**The pressure at which Ca5Se4O (I4/mmm) reaches the wanted lattice parameter a**

For Ca5Se4O (I4/mmm), we want a lattice parameter a of 4.02 Å (within 0.01 Å) and ask which pressure gives it. Calculations with PET-OMat-S+D3(BJ) in UPET 0.3.1 were used to find out. Our choice was restricted to the settings we could actually run, which were 0, 2, 4 and 8 GPa.

The first run, at 0 GPa, gives 4.07 Å.

Our current value is too high. From physics we expect that pressure usually shortens the lattice parameters. Following that, we chose 2 GPa, and it gave 4.03 Å.

We stopped here, since this result is within the tolerance. In total the search took two runs.